Here is the search for a minimum direct gap of 0.649 eV, within 0.100 eV, among 8 crystals that contain scandium. Each candidate was calculated in turn with LDA in CP2K. From calculations done before, the volume per atom of each candidate is as follows:

```
candidate,volume per atom (Å³)
Sc2Ge2Te5 (P-3m1),27.12
Sc2O3 (C2/m),11.51
ScAlIn2N4 (P3m1),13.62
MgSc2S4 (spinel),20.71
YSc2InN4 (I-4m2),12.07
ScIn3N4 (P-43m),14.90
Sc2GaN3 (P3m1),12.98
Sc4GeO8 (C2/m),11.42
```

To choose, I relied on what earlier results show for crystals that contain scandium: where the volume per atom is larger, the minimum direct gap is mostly smaller. Starting with Sc2GaN3, I got a minimum direct gap of 2.617 eV. Too high, so I picked MgSc2S4, whose volume per atom of 20.71 Å³ is larger. Its result was 1.288 eV. The value was above the target. Going to a larger volume per atom meant Sc2Ge2Te5, at 27.12 Å³, which gave 0.653 eV. This one fits, and the search ended after three runs.